The question: which of 14 crystals that contain gallium has a density of states near the Fermi level of 0.48 states/eV per atom, within 0.02 states/eV per atom? We calculate the density of states near the Fermi level with LDA in SIESTA 5.4.2, one candidate at a time. For reference, these are the mean nearest-neighbour distances of the candidates from earlier calculations.

| candidate | structure | mean nearest-neighbour distance (Å) |
|---|---|---|
| Ga2Pb2Te5 | P-3m1 | 2.9646 |
| GaSb | P4/nmm | 2.9904 |
| SrGa2Pt3 | P6/mmm | 2.6620 |
| AgGaS2 | P-6m2 | 2.3492 |
| Ga3SbN2 | I-4m2 | 2.1208 |
| Ga3AsN2 | I-4m2 | 2.0574 |
| VGaSi2 | R3m | 2.5230 |
| GaInAsN | P3m1 | 2.1232 |
| GaNiCu | P3m1 | 2.4349 |
| GaMo3 | Pm-3n | 2.5196 |
| VGaGe2 | R3m | 2.6749 |
| GaB2As2P | P3m1 | 2.1125 |
| GaCuTeSe | P-3m1 | 2.4152 |
| Ga2RhRu | Heusler | 2.5752 |

The choice is guided by earlier results for crystals that contain gallium, in which those with a larger mean nearest-neighbour distance mostly have a higher density of states near the Fermi level. We begin with SrGa2Pt3, which gives 0.25 states/eV per atom. That is too low, so next we take a crystal with a larger mean nearest-neighbour distance: GaSb, whose mean nearest-neighbour distance is 2.9904 Å. It gives 0.48 states/eV per atom. That is within the tolerance, so the search is over.